At which strain along [001] under uniaxial stress does the transverse strain of TaP (I4_1md) reach 0.245 %, within 0.050 %? Calculations with r2SCAN in the unnamed plane-wave code answer this. Runs are available only at -2, -1, +1 and +2 %.

The run at +2 % comes first and gives −0.504 %.

So far the value was too low. The next setting, −1 %, lies on the side indicated by the fact that a crystal that is stretched in one direction usually shrinks across it. Its result was 0.269 %.

The target of 0.245 % is met within the tolerance, and the search is complete.